Out of 11 crystals that contain zinc, which has an elastic constant C11 of 314.02 GPa, within 8.00 GPa? I computed candidates one after another with SevenNet-0 in SevenNet.

Here are the candidates with their formation energy, taken from earlier calculations:

```
candidate	formation energy (eV/atom)
Zn2Al3InO8 (R-3m)	-2.3287
Zn2PBr (P-6m2)	-0.2132
LaZnGa (P-6m2)	-0.5582
MgHfZnSnO6 (R3)	-2.3903
MnZnAl9W (P-6m2)	-0.1273
Zn2Al3GaO8 (R-3m)	-2.4419
MnZn3 (Cu3Au type)	-0.0010
MgSc4ZnO8 (F-43m)	-3.1304
Zn4CdO5 (I-4m2)	-1.3659
EuZn2AsP (P3m1)	-0.7264
Zr6ZnPd (Pm-3)	-0.1903
```

The choice uses a trend from earlier results for crystals that contain zinc: where the formation energy is higher, the elastic constant C11 is mostly lower.

I started with LaZnGa. Its elastic constant C11 comes out as 87.36 GPa. Fell short. Next, Zn2Al3GaO8, whose formation energy is lower at -2.4419 eV/atom, gives 314.24 GPa. It matches 314.02 GPa, which ends the search after two runs.